Task: find the pressure at which the change in volume per atom of AlInSe3 (R-3c) reaches -9.67 %, within 0.30 %. Calculations use PET-OMat-S+D3(BJ) in UPET 0.3.1. Runs are possible at 2, 4, 6 and 8 GPa only.

First run, at 4 GPa: -5.57 %.

Above target. We try 6 GPa to learn which way to move. It gives -7.75 %.

A straight line through the last two runs reaches the target at about 7.8 GPa. The nearest available setting is 8 GPa. It gives -9.83 %.

That meets the target. 8 GPa gives -9.83 %. The search took three runs.